Finding the biaxial strain in the (001) plane that gives Cs2SnPbCl6 (P4/mmm) the wanted density

Goal: find the biaxial strain in the (001) plane at which the density of Cs2SnPbCl6 (P4/mmm) is 3.852 g/cm³, give or take 0.010 g/cm³. The calculations are done with PET-MAD-S 1.6+D3(BJ) in UPET. The available settings are -2, -1, 0, +1 and +2 %, and no others can be run.

Our first run is at −1 %, with a result of 3.884 g/cm³.

So far the result is too high. The physics helps here: stretching a crystal usually lowers its density. Following that, we go to 0 %, which gives 3.821 g/cm³.

Neither −1 % nor 0 % gets within the tolerance, even though the target of 3.852 g/cm³ lies between their results and no other setting sits between them. 0 % comes closest with 3.821 g/cm³. Drawing a straight line between the two results gives about −0.5 % for the target.